### A chosen mean nearest-neighbour distance sought among crystals of three elements

For 12 crystals of three elements, the aim was to find one with a mean nearest-neighbour distance of 2.1064 Å, within 0.0300 Å. The mean nearest-neighbour distance was obtained one candidate at a time, with LDA in SIESTA 5.4.2. Below, each candidate is given with its mean atomic mass, which was known in advance.

| candidate | structure | mean atomic mass (u) |
|---|---|---|
| Pb2SeS | R-3m | 131.36 |
| LiPd2Ge | Heusler | 73.10 |
| TaNbCo6 | P4/mmm | 78.43 |
| MgCdSe2 | I-42d | 73.66 |
| ZrMoTe4 | P-6m2 | 116.26 |
| Si4GeC | C222_1 | 32.83 |
| GeSb2Se4 | R3m | 90.29 |
| ZrInN2 | P4/mmm | 58.51 |
| Ti2NbSe6 | C2/m | 73.61 |
| TiSn3O6 | P4/mmm | 50.00 |
| HfTiS4 | P-3m1 | 59.10 |
| MgSnSe3 | R-3 | 75.99 |

Earlier results for crystals of three elements show that those with a higher mean atomic mass mostly have a larger mean nearest-neighbour distance, and this was used to guide the choice of candidates. For LiPd2Ge, the first candidate, the mean nearest-neighbour distance came out as 2.5766 Å. The result exceeded the target, and Si4GeC, whose mean atomic mass was 32.83 u, was chosen for its lower mean atomic mass. It gave 2.0708 Å. Too low a result was obtained, and the next candidate, TiSn3O6, was picked for its higher mean atomic mass of 50.00 u. Its result is 2.1078 Å. The tolerance is met, so this is the crystal that was being looked for.